The question is which of 11 crystals that contain magnesium has an elastic constant C11 of 76 GPa, within 2 GPa. The elastic constant C11 is calculated for one candidate at a time with PBE in GPAW 26.7.0. Earlier calculations provide the formation energy for every candidate. These values are given in the following table.

```json
[
  {"candidate": "MgHg2Te3", "structure": "I-4m2", "formation energy (eV/atom)": -0.41},
  {"candidate": "MgTe", "structure": "wurtzite", "formation energy (eV/atom)": -0.88},
  {"candidate": "LiMgCdPd", "structure": "F-43m", "formation energy (eV/atom)": -0.46},
  {"candidate": "CaMgHf2P4", "structure": "P4/mmm", "formation energy (eV/atom)": -0.97},
  {"candidate": "LiMg2Hg", "structure": "Heusler", "formation energy (eV/atom)": -0.27},
  {"candidate": "Mg2CdPI2Cl", "structure": "P4/mmm", "formation energy (eV/atom)": -0.73},
  {"candidate": "BaMg2AsP", "structure": "P4mm", "formation energy (eV/atom)": -0.88},
  {"candidate": "MgCd3", "structure": "P-6m2", "formation energy (eV/atom)": -0.03},
  {"candidate": "MgAg3", "structure": "Cu3Au type", "formation energy (eV/atom)": -0.17},
  {"candidate": "MgTiSe3", "structure": "R-3", "formation energy (eV/atom)": -1.08},
  {"candidate": "LiMgHg", "structure": "half-Heusler", "formation energy (eV/atom)": -0.07}
]
```

The choice of the next candidate is guided by earlier results for crystals that contain magnesium, in which a higher formation energy is mostly accompanied by a lower elastic constant C11.

The search starts with LiMg2Hg, for which the calculation gives 59 GPa. To bring the result up, a candidate with a lower formation energy is needed. The next calculation is for LiMgCdPd, with a formation energy of −0.46 eV/atom, and gives 77 GPa. This crystal is therefore the one sought, and the search ends here.